Finding the biaxial strain in the (001) plane that gives AlGaO3 (Cm) a chosen density

At which biaxial strain in the (001) plane does the density of AlGaO3 (Cm) reach 4.88 g/cm³, within 0.01 g/cm³? Calculations with PET-OMAD-S+D3(BJ) in UPET 0.3.1 answer this. Calculations are available only at the following settings: -1, 0, +1 and +2 %.

The first run, at +2 %, gives 4.75 g/cm³. The value so far is too low. Since stretching a crystal usually lowers its density, the next setting should lie on the side this indicates, so we try 0 %. It gives 4.88 g/cm³. The result lies within the tolerance, so no further runs are needed.